The task is to find the share of Sb replaced by Bi that brings the film height of Sb2Se3 (single layer) to 6.924 Å, within 0.003 Å, using PET-OMAD-S in UPET 0.3.1. The runs available to us cover 0, 16.7, 66.7, 83.3 and 100 %, and nothing in between.

At 66.7 %, the first calculation comes out at 6.914 Å. That's too low, and from one run we can't tell which way to move, so the next run is at 83.3 %. It gives 6.925 Å. Close enough to 6.924 Å, and the search ends after two runs. An interpolation between the runs gives about 81.8 % as the setting for exactly 6.924 Å.